## Screening crystals that contain bromine for a crystal with a given effective electron mass

This section identifies a crystal among 9 crystals that contain bromine whose effective electron mass equals 0.381 mₑ within 0.008 mₑ. Each candidate is calculated in turn with r2SCAN+D3(BJ) in GPAW. We relax all crystal structures with PBEsol before these calculations.

Earlier calculations provide the band gap of each candidate, listed in the following table.

\begin{tabular}{lrr}
\hline
candidate & structure & band gap (eV) \\
\hline
KBr & rock salt & 5.143 \\
K4Br3Cl & Pm-3m & 5.287 \\
Cs2Ge2Br3Cl3 & Cm & 0.968 \\
Na2CuBr3 & P-3m1 & 2.007 \\
Li2CuBr3 & P-3m1 & 2.689 \\
CuAg2Br3 & P-3m1 & 0.660 \\
Cu4BrCl3 & P3m1 & 1.017 \\
K2BrCl & P4/mmm & 5.440 \\
K4BrCl3 & Pm-3m & 5.649 \\
\hline
\end{tabular}

For crystals that contain bromine, a larger band gap mostly goes with a larger effective electron mass in earlier results. We use this trend to choose the next candidate.

1. Li2CuBr3 comes first, with a calculated effective electron mass of 0.326 mₑ.
2. The value falls short of the target. We therefore choose K4Br3Cl, whose band gap is larger at 5.287 eV, and obtain 0.401 mₑ.
3. A straight line through the last two results puts the target at a band gap of about 4.594 eV. Of the remaining candidates, KBr comes closest (5.143 eV) and gives 0.385 mₑ.

KBr gives 0.385 mₑ, within the tolerance, so the search stops here after three runs.